Finding the biaxial strain in the (0001) plane at which AlInAsP (R3m) reaches a wanted density

This search targets a density of 4.32 g/cm³ (within 0.01 g/cm³) for AlInAsP (R3m), varying the biaxial strain in the (0001) plane. All runs use PBEsol+D3(BJ) in GPAW. Runs can be performed at 0, +1, +2 and +3 %, but not at any intermediate setting.

A first run at +3 % gives 4.21 g/cm³. The value we have is too low, and stretching a crystal usually lowers its density. This places the next run at +1 %, which returns 4.33 g/cm³. This matches the target of 4.32 g/cm³ within the tolerance, so the search ends. Between the calculated points, a value of exactly 4.32 g/cm³ corresponds to about +1.17 %.